# Finding the thickness of a film with (110) faces that gives GaP (zinc blende) the wanted minimum direct gap

At which thickness of a film with (110) faces does the minimum direct gap of GaP (zinc blende) reach 1.99 eV, within 0.02 eV? I ran rSCAN calculations in GPAW 26.7.0 to find out. The crystal structures were relaxed with r2SCAN beforehand. The settings we could run are 5.8, 9.7, 13.6 and 17.5 Å. Nothing in between was computed.

First run at 5.8 Å: 1.05 eV.
First run: an extreme setting, and the value is too low. There is nothing further out in that direction, so the search moves the other way. 9.7 Å gives 1.92 eV.
The last step went the right way but not far enough, so next is 13.6 Å, further on. It gives 1.98 eV.
This one is inside the tolerance, and the search ends with three runs.